The question here is which biaxial strain in its plane gives WTe2 (single layer) an electron affinity of 3.387 eV, within 0.020 eV. I calculated it with PBE in VASP 6.6.1. The only settings available for runs are -1.5, -0.75, 0, +0.75 and +1.5 %.

At 0 % the result is 3.624 eV. The value is above the target. To see which direction lowers it, I ran +1.5 % next and got 3.835 eV. From a linear estimate over the last two runs, the target should be near -1.68 %. The nearest setting I can use is -1.5 %: 3.396 eV. The target of 3.387 eV is met within the tolerance, and the search stops.